Which of the crystals that contain zinc meets a target minimum direct gap

Target: a minimum direct gap of 4.06 eV, within 0.10 eV. Candidates: 13 crystals that contain zinc. Method: HSE06@PBE in GPAW 26.7.0, one calculation per candidate. The structures used here had been relaxed beforehand with a different method, r2SCAN.

The mean atomic mass of each candidate is already known and is listed below.

\begin{tabular}{lrr}
\hline
candidate & structure & mean atomic mass (u) \\
\hline
Zn2CdSn3Se3S3 & P31m & 77.7 \\
ZnAl2GeN4 & Pm & 31.0 \\
Mg3ZnS4 & C2/m & 33.3 \\
ZnCd2S3 & I-4m2 & 64.4 \\
MgZnTe2 & R3m & 86.2 \\
Zn4SeS3 & P3m1 & 54.6 \\
K4ZnBi2 & C222\_1 & 91.4 \\
Li6ZnS4 & P6\_3mc & 21.4 \\
MgZnCd2S4 & P3m1 & 55.3 \\
Y4MgZnS8 & F-43m & 50.1 \\
Zn2CdWO6 & Imm2 & 52.3 \\
Zn2SiH2O5 & Imm2 & 24.1 \\
MgZn3Cd2O6 & Cm & 45.1 \\
\hline
\end{tabular}

Earlier results for crystals that contain zinc show that those with a higher mean atomic mass mostly have a smaller minimum direct gap, which helps guide the choice. The search opens with MgZnTe2, and the result is 2.13 eV. Since the value falls short, we turn to Y4MgZnS8, with a lower mean atomic mass of 50.1 u. The result is 2.20 eV. That is too low, so a crystal with a lower mean atomic mass is next: Li6ZnS4, whose mean atomic mass is 21.4 u. It gives 4.06 eV. This crystal meets the target, so the search is done.